One of 9 crystals that contain carbon is wanted whose mean nearest-neighbour distance is 2.1887 Å within 0.0050 Å. The mean nearest-neighbour distance comes from PET-OMat-S runs in UPET, one crystal per run. The mean atomic mass of each candidate is already known:

| candidate | structure | mean atomic mass (u) |
|---|---|---|
| TiTa3C4 | P4/mmm | 79.8 |
| TiVC | P3m1 | 36.9 |
| TiMoCN | P3m1 | 42.5 |
| Si2Ge5C5 | Pm | 39.9 |
| Hf2VC3 | C2/m | 74.0 |
| TaNb4C5 | Amm2 | 61.3 |
| Mo2C | P-31m | 68.0 |
| HfSi3Ge2C2 | Pm | 54.0 |
| NbVC2 | P4/mmm | 42.0 |

Guide for the choice: in earlier results for crystals that contain carbon, the mean nearest-neighbour distance was mostly larger where the mean atomic mass was higher.

1. First run: NbVC2, giving 2.1730 Å.
2. The result is below the target. We move to a higher mean atomic mass and take TiMoCN (42.5 u), which gives 2.1552 Å.
3. Against the rule of thumb, the value for TiMoCN is further from the target. The mean atomic mass is clearly not the whole story. Since that is too low, HfSi3Ge2C2, with a higher mean atomic mass of 54.0 u, is next. Result: 2.0724 Å.
4. The result for HfSi3Ge2C2 moved away from the target, against the rule of thumb, so the mean atomic mass is not all that matters. Since that is too low, Hf2VC3, with a higher mean atomic mass of 74.0 u, is next. Result: 2.1909 Å.

The crystal fits the target 2.1887 Å. The search is finished.